Which of 13 crystals that contain cadmium has a mean nearest-neighbour distance of 2.67 Å within 0.02 Å? Candidates are calculated one after the other with r2SCAN in VASP 6.6.1.

The mean atomic mass of each candidate is already known and is listed below.

```
candidate            mean atomic mass (u)
CaCdC2O6 (R-3)                      27.25
CdF2 (P3_121)                       50.14
Hf4CdPt (C2/m)                     170.24
CdHg4Se5 (Imm2)                    130.96
MgCdS2 (P-3m1)                      50.21
CdCu2GeSe4 (I-42m)                  78.50
ZnCd2HgSe4 (P3m1)                  100.83
MgZn2CdS4 (P3m1)                    49.46
MgCd3Cu8 (P-4m2)                    72.49
Zn2CdHgSe2S2 (P3m1)                 83.23
In2CdSe4 (P-42m)                    93.99
MgZnCd2Se4 (Amm2)                   78.80
YCd2PC (P4mm)                       71.34
```

Earlier results show that mean nearest-neighbour distances of crystals that contain cadmium mostly rise with their mean atomic masses. The choice of candidates follows this.

1. First run: CdCu2GeSe4, with a mean nearest-neighbour distance of 2.44 Å.
2. Below target. Next is ZnCd2HgSe4, with a higher mean atomic mass (100.83 u). Result: 2.59 Å.
3. Since the value is below the target, CdHg4Se5 is chosen next for its higher mean atomic mass of 130.96 u. It yields 2.67 Å.

The result matches the target, which identifies this crystal as the one sought and ends the search.